The biaxial strain in the (001) plane at which NbMo3As4 (Pm) reaches a target strain normal to the plane

To find the biaxial strain in the (001) plane for which the strain normal to the plane of NbMo3As4 (Pm) is 0.5 % (within 0.1 %), I ran a series of PBEsol calculations in the unnamed plane-wave code. Only -1, -0.5, +0.5 and +1 % can be used as settings.

A first run at +1 % results in −1.0 %.

At this point the result was too low. It is known that a crystal that is stretched in a plane usually gets thinner across it, so the next run used +0.5 % and gave −0.5 %.

Drawing a straight line through the two most recent results puts the target at roughly −0.50 %. The nearest setting I can use is −0.5 %. It gives 0.5 %.

The value is within the tolerance, so the search was complete after three runs.